The task was to find a crystal with a transverse speed of sound of 1.88 km/s, within 0.04 km/s, among 10 crystals that contain ruthenium. Calculations used SevenNet-0 in SevenNet, one crystal after another.

The mean atomic mass was already known for every candidate. It is listed below.

| candidate | structure | mean atomic mass (u) |
|---|---|---|
| CoRuSiGe | Pmn2_1 | 65.18 |
| Pt2Ru2Si3Ge | Pm | 93.65 |
| RuPbO3 | cubic perovskite | 71.25 |
| Co2Cu4PtRu | P4mm | 83.53 |
| Ni2Pt3Ru | C2/m | 133.95 |
| Zr2VRu3Si3 | Amm2 | 68.98 |
| Al2RuBiO6 | R3 | 46.00 |
| Fe2RuBiO6 | R3 | 51.77 |
| NiRu2 | P-3m1 | 86.94 |
| Ca2TiRuO6 | Fm-3m | 32.51 |

Among crystals that contain ruthenium, a higher mean atomic mass had mostly gone with a lower transverse speed of sound in earlier results. We used this to choose.

A first calculation on Pt2Ru2Si3Ge gave a transverse speed of sound of 1.80 km/s. This was too low. We picked NiRu2, with a lower mean atomic mass of 86.94 u. The result was 1.78 km/s. The value for NiRu2 went the wrong way. Mean atomic mass did not explain everything. We kept searching. To go up, the next choice is Co2Cu4PtRu, whose mean atomic mass of 83.53 u is lower. It gives 1.88 km/s. This was the crystal we were looking for. The search stopped.